Search over thickness of a film with (110) faces for a target electron affinity of AlN (zinc blende)

The target was an electron affinity of 2.62 eV, within 0.02 eV, for AlN (zinc blende), to be reached by choosing the thickness of a film with (110) faces. The calculations were done with r2SCAN in VASP. All crystal structures came from an earlier relaxation with PBEsol. Runs were possible only at 4.6, 9.3, 13.9 and 18.6 Å.

The starting point was 18.6 Å, where the value came out as 2.57 eV.
The value from the first run, made at the edge of the available settings, was too low. This left settings on one side only. 9.3 Å came next and gave 2.75 eV.
The target was enclosed by the results at 9.3 Å and 18.6 Å, and 13.9 Å, lying between them, came next. The value there was 2.63 eV.
With 2.63 eV at 13.9 Å, the target was met and the search stopped after three runs.